**Tuning the minimum direct gap of H9C14NO (P2_1/c) through the pressure**

We vary the pressure for H9C14NO (P2_1/c). The goal is a minimum direct gap of 0.762 eV, within 0.030 eV. The calculations use HSE06+D3(BJ) in VASP. These calculations start from structures relaxed with r2SCAN+D3(BJ). The runs are limited to 0, 1.5, 3, 4.5 and 6 GPa.

At 0 GPa, the first run gives 1.145 eV. The first run used the setting at one end of the range, and its result was too high. Only settings on one side of it are left. The next run uses 3 GPa. It gives 0.772 eV. The result agrees with 0.762 eV within the tolerance. The search ends after two runs.